# Finding the share of Te replaced by S that gives MoTeSe (single layer) a chosen lattice parameter a

The aim here is to find the share of Te replaced by S that gives MoTeSe (single layer) a lattice parameter a of 3.240 Å, within 0.004 Å. All runs use PBE, in the unnamed code. The available runs are limited to 0, 25, 50, 75 and 100 %.

At 50 %, the first run gives 3.292 Å. The value is too high. The direction is not yet known. A second run at 100 % gives 3.238 Å. This meets the target of 3.240 Å within the tolerance. The search is complete.